Which biaxial strain in its plane gives Sb2Te2O (single layer) a minimum direct gap of 1.068 eV? A deviation of up to 0.010 eV is accepted. The minimum direct gap is calculated with PBE in VASP 6.6.1. Runs are possible only at -1.5, -0.75, 0, +0.75 and +1.5 %.

At -0.75 %, the result is 0.941 eV.
That is too low. One run does not show which way to go, so we try 0 %. This gives 0.999 eV.
A linear estimate from the last two points gives about +0.89 %. We run the closest available setting, +0.75 %, and get 1.063 eV.
This is within the tolerance. The search ends.